## Selecting from films that contain germanium by electron affinity

Which of 11 films that contain germanium has an electron affinity of 3.64 eV, within 0.03 eV? The electron affinity is calculated with PBE in GPAW 26.7.0, one candidate at a time. Earlier calculations give the mean nearest-neighbour distance of each candidate, as listed below.

| candidate | crystal structure | film | mean nearest-neighbour distance (Å) |
|---|---|---|---|
| GePbSe2(110) | P4/mmm | 9.0 Å | 2.848 |
| Ge2PbTe3(11-20) | – | 13 Å, Pb at the surface | 2.907 |
| GePb3C2(11-20) | P3m1 | 4.0 Å | 2.312 |
| Ge4Se5S3(100) | C2 | 15.3 Å | 2.315 |
| ZrGeO4(100) | I-4m2 | 5.8 Å | 1.880 |
| ZnGeSeC(11-20) | R3m | 3.5 Å | 2.023 |
| CaGa2GeTe(11-20) | P6_3mc | 8.5 Å | 2.689 |
| HfGeO4(100) | Cmmm | 13.1 Å | 1.929 |
| ZnGeN2(100) | Pna2_1 | 11.0 Å | 1.877 |
| SrCaGe(001) | Pnma | 18.4 Å | 3.102 |
| GeTe(11-20) | R3m | 8.5 Å | 2.808 |

Earlier results for films that contain germanium link mean nearest-neighbour distance and electron affinity: where the mean nearest-neighbour distance is larger, the electron affinity is mostly smaller. This rule guides the search.

1. The first calculation, for CaGa2GeTe(11-20), gives 3.71 eV.
2. Since the value is too high, GeTe(11-20) follows, with its larger mean nearest-neighbour distance of 2.808 Å. The result is 4.06 eV.
3. Against expectation, the value for GeTe(11-20) moves off target. Other factors besides mean nearest-neighbour distance play a part, and the search goes on. Since the value is too high, Ge2PbTe3(11-20) follows, with its larger mean nearest-neighbour distance of 2.907 Å. The result is 3.65 eV.

This crystal meets the target within the tolerance, which ends the search.